Finding a crystal with a chosen mean nearest-neighbour distance among crystals that contain cadmium

The question is which of 11 crystals that contain cadmium has a mean nearest-neighbour distance of 2.82 Å, within 0.03 Å. I calculate the mean nearest-neighbour distance for one candidate at a time with MACE-MPA-0 in MACE.

Known beforehand is the mean atomic mass of each candidate, as listed here:

| candidate | structure | mean atomic mass (u) |
|---|---|---|
| AlInCd2O5 | P6_3/mmc | 49.6 |
| Cd2SiO4 | I4/mmm | 45.3 |
| YCd4SbS3O | Pmmm | 77.2 |
| MgZnCdO3 | Cm | 41.7 |
| CdP2O6 | C2/c | 30.0 |
| Cd4Te3Se | P3m1 | 113.9 |
| MnCd | CsCl type | 83.7 |
| MgCd5O6 | Cm | 56.9 |
| ZnCd2SnO4 | Pmm2 | 59.1 |
| Mg2ZnCdS4 | Pm | 44.3 |
| Zn2Cd4Se3S3 | P-3m1 | 76.1 |

For crystals that contain cadmium, earlier results show the mean atomic mass and the mean nearest-neighbour distance mostly rising together: a higher mean atomic mass, a larger mean nearest-neighbour distance. I choose the candidates with this in mind.

The first candidate is Mg2ZnCdS4, which gives 2.43 Å. With the result below the target, I go to a higher mean atomic mass and calculate Zn2Cd4Se3S3 (76.1 u). It gives 2.73 Å. From a straight line through the previous two points, I expect the target at a mean atomic mass of roughly 85.6 u. I calculate MnCd (83.7 u), the nearest one left, and obtain 2.84 Å. That matches the target of 2.82 Å within the tolerance, and I stop after three runs.